We look for a crystal with a Young's modulus of 37 GPa, allowing 6 GPa. There are 13 candidates, all crystals of three elements. The calculations use MACE-MPA-0+D3(BJ) in MACE 0.3.16, one candidate at a time.

The volume per atom of every candidate is known from earlier calculations. Here they are.

```
candidate	structure	volume per atom (Å³)
GeSn2Se6	C2/m	24.413
GaIn3As4	Amm2	27.317
WMoSe4	P-6m2	20.480
Al5Ga2As7	C2	22.814
AlBP2	P-4m2	15.082
AlInSe2	Cm	27.595
Al2GaAs3	Imm2	22.817
InAgO2	R-3m	15.143
MnCdSe2	Cm	26.932
SiC5N8	R-3m	6.615
TiZnO3	C2/m	11.481
Si3SnO8	C2	15.138
Bi4Te3S3	P2/m	30.003
```

Among crystals of three elements, earlier results link volume per atom and Young's modulus. A larger volume per atom mostly means a lower Young's modulus. We pick candidates on that basis.

Start with Si3SnO8. The result is 45 GPa.

The value is too high. A larger volume per atom should help, so we try InAgO2 (15.143 Å³). It gives 87 GPa.

InAgO2 went the wrong way, against the rule of thumb. The volume per atom alone does not decide the result. We continue. Because the last result is too high, the search moves to a crystal with a larger volume per atom, namely WMoSe4 (20.480 Å³). The result is 94 GPa.

The rule of thumb did not hold for WMoSe4. Its result moved away from the target. The volume per atom is not all that counts. The search goes on. Since the value is too high, we pick GeSn2Se6 with its larger volume per atom (24.413 Å³) and obtain 37 GPa.

This crystal fits. The search stops here.